# A target formation energy among crystals that contain lithium

Calculations with SevenNet-l3i5 in SevenNet 0.13.0 are used to find which of 10 crystals that contain lithium reaches a formation energy of -2.280 eV/atom, within 0.090 eV/atom. We go through the candidates one by one. For every candidate, the volume per atom is already known from earlier calculations. Here they are.

| candidate | structure | volume per atom (Å³) |
|---|---|---|
| Li2TaNbO6 | Pmm2 | 12.94 |
| LiNbO3 | Cmcm | 14.80 |
| Li4CuF5 | I4/mmm | 9.60 |
| LiGaO2 | I4_1/amd | 9.11 |
| LiPt2Ge | Heusler | 14.17 |
| Li2AlGa2As | P3m1 | 18.24 |
| Li2MgSn | Heusler | 18.57 |
| LiTa2AgO6 | R3 | 11.89 |
| NaLi2F3 | I4/mmm | 10.30 |
| Li3Bi2PS6 | P-3m1 | 19.94 |

We can make use of earlier results for crystals that contain lithium. In those, the volume per atom and the formation energy mostly rise together, so a larger volume per atom points to a higher formation energy. The search opens with Li4CuF5, whose formation energy turns out to be -2.519 eV/atom. Too low. To bring the value up, we move to a larger volume per atom. The next candidate is NaLi2F3 with 10.30 Å³, and it gives -2.848 eV/atom. The result for NaLi2F3 moved away from the target, against the rule of thumb. So the volume per atom is not all that matters. The search goes on. We are below the target, so the next crystal should have a larger volume per atom. LiTa2AgO6 fits, with 11.89 Å³, and gives -2.330 eV/atom. This is within the tolerance of the target, so this crystal is the one we were looking for.